Exercise: at which number of layers does the band gap of PbO (P4/nmm) reach 1.397 eV, within 0.050 eV? We answer this with rVV10 calculations in Quantum ESPRESSO 7.5. Consider only 1, 2, 3 and 4 layers, since runs at any other setting are not possible here.

Start with 3 layers. The result is 1.544 eV.

The result exceeds the target. With only one run the direction is unknown, so we calculate at 1 layer as well and obtain 2.467 eV.

Since the step increased the distance to the target, the next setting is 4 layers, on the opposite side. It yields 1.402 eV.

The value is accepted. In total, three runs were made.